**ZnCdSe2 (P3m1): the thickness of a film with (11-20) faces required for a given band gap**

For ZnCdSe2 (P3m1), the thickness of a film with (11-20) faces was sought at which the band gap equals 1.88 eV, within 0.04 eV. The answer was obtained from PBE calculations in GPAW 26.7.0. The settings at which runs are possible are limited to 4.2, 6.3, 8.4 and 10.5 Å.

A value of 1.72 eV was obtained from the first run, at 8.4 Å.

Too low a value was obtained, and one run does not show which way to go. A second run at 10.5 Å gave 1.52 eV.

The last step went the wrong way, so 6.3 Å, on the other side, was run next. It gave 1.89 eV.

This agrees with the target of 1.88 eV within the tolerance. In total, three runs were made.